At which share of P replaced by Sb does the mean nearest-neighbour distance of B2PN (P3m1) reach 1.74 Å, within 0.01 Å? We answer this with a series of PBE calculations in VASP. Only the settings 0, 33.3, 66.7 and 100 % were available for the calculations, and any answer must be drawn from them.

At 0 %, the initial run gives 1.70 Å. With the first run at a limit of the range and its value too low, the search could move in one direction only. It turned next to 66.7 %, and the result was 1.77 Å. Following a linear estimate of about 38 % from the last two runs, we take the closest available setting, 33.3 %, which gives 1.74 Å. This meets the target of 1.74 Å within the tolerance, and the search stops.